Calculations with vdW-DF-cx in SIESTA are used to locate the strain along [001] under uniaxial stress at which the Fermi velocity of ZrCu (Cmcm) reaches 2.40 ×10⁵ m/s to within 0.01 ×10⁵ m/s. The calculations start from structures that had been relaxed with PBEsol. Runs are limited to 0, +1, +2 and +3 %, and no intermediate settings are available.

The first run, at +2 %, gives 2.35 ×10⁵ m/s.

This is too low, and a single run does not show which way to go, so a second run is made at +3 %. It gives 2.29 ×10⁵ m/s.

A straight line through the last two runs reaches the target at about +1.2 %. The nearest available setting is +1 %, which gives 2.40 ×10⁵ m/s.

With this, the target of 2.40 ×10⁵ m/s is met within the tolerance, and the search stops here.